# Selecting from crystals of three elements by band gap

We look among 12 crystals of three elements for one whose band gap equals 3.8 eV to within 0.1 eV. Each candidate in turn receives an SCAN calculation in VASP. All structures enter these calculations after a prior relaxation with rVV10. Each candidate comes with a known mean atomic mass, listed here.

```
candidate          mean atomic mass (u)
AlB3N4 (P-6m2)                     14.4
Sc2Ge2S5 (P-3m1)                   43.9
PtMo3Te8 (Pmm2)                   125.3
WMo3Te8 (Pmm2)                    124.4
ZrPtS4 (C2/m)                      69.1
Sc2Ge2Se5 (P-3m1)                  70.0
PtSn3Te8 (P-3m1)                  131.0
Al3BN4 (P-6m2)                     18.5
PtSn3Se8 (P-3m1)                   98.6
Ga2Ge2Te5 (P-3m1)                 102.5
In2Ge2Te5 (P-3m1)                 112.5
AlBN2 (P-6m2)                      16.5
```

The choice of the next candidate follows a trend seen in earlier results for crystals of three elements: a higher mean atomic mass mostly comes with a smaller band gap.

1. The search starts with WMo3Te8. Its band gap is 0.9 eV.
2. We are below the target and move to AlBN2, whose mean atomic mass of 16.5 u is lower. This gives 3.4 eV.
3. This result is too low, so we turn to a crystal with a lower mean atomic mass: AlB3N4, whose mean atomic mass is 14.4 u. It gives 3.8 eV.

This is the crystal the search looks for, and the search ends after three runs.